Using MACE with MACE-MPA-0, we search for the biaxial strain in the (0001) plane that gives Zn5CdS6 (P3m1) a mean nearest-neighbour distance of 2.3795 Å, accepting any result within 0.0009 Å of this value. Only the settings -1.5, 0, +1.5 and +3 % are admissible in the runs, which means that the search proceeds over these values alone.

We begin at 0 %, where the calculation yields 2.3725 Å.

As the current result is too low and stretching a crystal usually moves its atoms apart, the search continues on the side this indicates, with +3 %. That run gives 2.3822 Å.

A linear estimate based on the two latest runs puts the target near +2.2 %. Running at +1.5 %, the nearest available setting, we obtain 2.3779 Å.

The search ends without a setting that satisfies the tolerance. Settings +1.5 % and +3 % are neighbours and their results enclose the target of 2.3795 Å, yet both miss it by more than allowed. Interpolating linearly between them places the target near +2.1 %, while the closest actual result, 2.3779 Å, belongs to +1.5 %.